**Progress on adjusting share of Cd replaced by Zn to bring the transverse speed of sound of CdS (zinc blende) to a target value**

Using PBEsol in VASP, we search for the share of Cd replaced by Zn that brings the transverse speed of sound of CdS (zinc blende) to 1.926 km/s, accepting any result within 0.050 km/s. The setup allows runs at 0, 25, 50, 75 and 100 % only, and nothing in between.

At 100 %, the starting point, the result is 2.865 km/s. The first run already used the setting at the end of the range, and its value came out too high. Only settings on one side remain, so the next run used 75 %, which gave 2.512 km/s. The last two runs define a straight line that crosses the target at about 33 %. At 25 %, the closest setting we can use, the result is 2.098 km/s. Drawing a straight line through the last two results puts the target at roughly 4 %. The next run was therefore at 0 %, the nearest available setting, and gives 1.893 km/s. The value is within the tolerance, and we stopped the search at this point, after four runs in total.